The target is a transverse speed of sound of 2.37 km/s, within 0.10 km/s. There are 11 crystals that contain tin to choose from. Each is calculated in turn with PBEsol in the unnamed code.

We start from known values of the volume per atom. Earlier calculations give them for all candidates, as listed below.

```
candidate,structure,volume per atom (Å³)
HfSiGeSnO8,Cmm2,10.5
AgAuPd2Sn2,P-3m1,17.6
Sn4S5,I4/m,23.8
SiGeSnN4,P2_1/m,13.0
Si3SnO8,C2,15.6
AuSnAs,C2,24.2
MoSnO4,Cmmm,11.8
Ca2SnO4,P2_1/c,15.1
Sc4Au4Ge3Sn,P-43m,20.4
Al4SiSnO10,Amm2,10.1
Si4Sn,C2/m,22.5
```

Earlier results for crystals that contain tin show a trend. Those with a larger volume per atom mostly have a lower transverse speed of sound. We use this to guide the choice.

First, SiGeSnN4 is calculated. The result is 3.47 km/s. Too high. A crystal with a larger volume per atom is next. Sc4Au4Ge3Sn has 20.4 Å³ and gives 2.28 km/s. This crystal meets the target. The search took two runs.